The maximum zone-centre phonon frequency without LO shift as a selection criterion for crystals that contain potassium

Target: a maximum zone-centre phonon frequency without LO shift of 570.04 cm⁻¹, within 20.00 cm⁻¹, among 12 crystals that contain potassium. Method: PBE in Quantum ESPRESSO 7.5, one candidate per run.

The table below summarises the volume per atom for each candidate, taken from earlier calculations.

```
candidate     structure  volume per atom (Å³)
KPb2PCl2          P-6m2                  29.9
KScF4             I-4m2                  17.6
K8Te3Se           Pm-3m                  44.0
KNbSe3              R3m                  28.0
KNaCl2             R-3m                  27.4
KAgSiF6           F-43m                  16.3
K2PtCl6           Fm-3m                  27.6
KAu3O2            P-3m1                  25.0
K4NaCl5            I4/m                  30.4
KTaO3              Cmcm                  20.4
K2S        antifluorite                  34.3
K2LiFeF6          P-3m1                  15.0
```

Earlier results for crystals that contain potassium show that those with a larger volume per atom mostly have a lower maximum zone-centre phonon frequency without LO shift. This guides the choice of the next candidate.

Candidate 1 is K8Te3Se, giving 146.60 cm⁻¹. The value is too low, so the search turns to a smaller volume per atom: KPb2PCl2, at 29.9 Å³, gives 225.64 cm⁻¹. Because the last result falls short of the target, KScF4 is taken next for its smaller volume per atom of 17.6 Å³. Its result is 564.02 cm⁻¹. That is within the tolerance, so this is the crystal the search was meant to find.